**Which pressure gives CdAg (CsCl type) the density we want**

At what pressure does the density of CdAg (CsCl type) come to 10.65 g/cm³, to within 0.03 g/cm³? I looked for it with PBEsol, run in VASP 6.6.1. The settings available to me are 0, 1.5, 3 and 6 GPa, and nothing in between.

The first run, at 3 GPa, gives 10.38 g/cm³. Right now the value is too low. Since pressure raises the density, I moved to 6 GPa. The value there is 10.64 g/cm³. That is close enough to the target of 10.65 g/cm³, and I stopped there.